Task: find, among 11 crystals that contain arsenic, a crystal whose formation energy is -1.87 eV/atom (tolerance 0.06 eV/atom). Method: PBE+U, program: VASP 6.6.1, one candidate per run.

Known in advance for every candidate: the mean atomic mass.

```
candidate	structure	mean atomic mass (u)
Gd2Mn12As7	P-6	71.34
Gd5Ni9As4P3	P-6	81.29
Li2FeAs2O7	P-1	27.63
KFeAsO4	P2_12_12_1	33.41
GdCo4As2	P4_2/mnm	77.55
MnPb4As3O13	R3m	62.69
EuNi5AsP2	Cmcm	64.70
SrCo2As2O8	P-1	37.18
LiEuAs	Pnma	77.94
BaNi2As2O8	R-3	40.97
Ca2Li5Eu2As5	Cmcm	56.67
```

Earlier results for crystals that contain arsenic show that those with a higher mean atomic mass mostly have a higher formation energy. This guides the choice of the next candidate.

The search begins with LiEuAs, which gives -1.04 eV/atom. The last result is too high, so the next candidate has a lower mean atomic mass: Ca2Li5Eu2As5, with 56.67 u. It gives -0.85 eV/atom. Ca2Li5Eu2As5 breaks the rule of thumb: its result is further from the target. Other factors than the mean atomic mass matter here. The search continues. To lower the result, Li2FeAs2O7 is taken next, with a lower mean atomic mass of 27.63 u. It gives -1.94 eV/atom. Linear estimate: mean atomic mass about 29.49 u. Nearest remaining candidate: KFeAsO4, 33.41 u. Result: -1.89 eV/atom. This crystal meets the target -1.87 eV/atom within the tolerance, so it is the one sought. The search ends after four runs.